A crystal with a chosen mean nearest-neighbour distance among crystals that contain niobium

I looked for a crystal with a mean nearest-neighbour distance of 1.980 Å, within 0.020 Å, among 12 crystals that contain niobium, working through them one at a time with PBEsol in VASP. I started from the known mean atomic mass of each candidate, listed in the table below.

```
candidate   structure  mean atomic mass (u)
Hf2TiNbO8       P-4m2                 52.15
TiNbBr2N2       P-6m2                 54.77
Ta3Nb3CN2          P3                 95.73
HfNb2N3        I4/mmm                 67.72
TiNbMo2O8        Immm                 38.39
HfNb3Si4         Pmmn                 71.19
Zr2NbCN2         Imm2                 52.56
ZrNb5CN5         P3m1                 53.15
TaNb2N3          Amm2                 68.13
NbAg3Se4         Imm2                 91.55
Nb2Ag2N3F3         C2                 50.06
HfTi2NbO8        Imm2                 41.26
```

The choice was guided by earlier results for crystals that contain niobium, where those with a higher mean atomic mass mostly also have a larger mean nearest-neighbour distance. The search began with Zr2NbCN2, at 2.236 Å. To bring the value down, the next candidate needed a lower mean atomic mass, so I took TiNbMo2O8 (38.39 u), which gave 1.975 Å. That makes this crystal the one being looked for, and the search stops here.